Finding the biaxial strain in the (001) plane that gives TiVCo2Si2 (Pmn2_1) the in-plane stress we want

You wanted to know at which biaxial strain in the (001) plane TiVCo2Si2 (Pmn2_1) has an in-plane stress of −5.324 GPa, to within 0.500 GPa. I ran PBE in the unnamed plane-wave code at several settings to find out. For the setting itself, the options are limited to -1.5, -0.75, +0.75 and +1.5 %.

First I tried +0.75 % and got 2.468 GPa. With the current value too high, and given that more stretching needs more tensile stress, the sensible next step was −0.75 %. It produced −2.597 GPa. Drawing a straight line through the last two results puts the target near −1.56 %, so I went to the closest setting, −1.5 %, and got −5.323 GPa. Since that falls inside the tolerance, no further runs were needed. In total it took three runs.